Here 8 crystals of four elements are searched for a maximum atomic spin moment of 1.938 μB, within 0.100 μB. BLYP runs in Quantum ESPRESSO 7.5 take them one after another. All crystals were relaxed with PBEsol first. Candidates and their density of states near the Fermi level, from earlier calculations:

```
candidate           DOS within 0.2 eV of the Fermi level (states/eV per atom)
MnMoSeS (P3m1)                                                            0.8
Mg2Fe3Co3C2 (P4mm)                                                        0.7
MnBiSeS (P3m1)                                                            0.8
MnCrSeS (P3m1)                                                            1.8
MnWSeS (P3m1)                                                             0.7
Ba2TaRuO6 (Fm-3m)                                                         0.4
Zr2TiMoN4 (P3m1)                                                          0.7
Cs2HfTiBr6 (P-3m1)                                                        0.3
```

Earlier results for crystals of four elements show that a higher density of states near the Fermi level mostly goes with a larger maximum atomic spin moment. This guides the choice.

A first run on MnCrSeS returns a maximum atomic spin moment of 3.569 μB. The last result is above the target, so the search moves to a lower density of states near the Fermi level. MnMoSeS, with 0.8 states/eV per atom, gives 1.905 μB. This is the crystal that was looked for.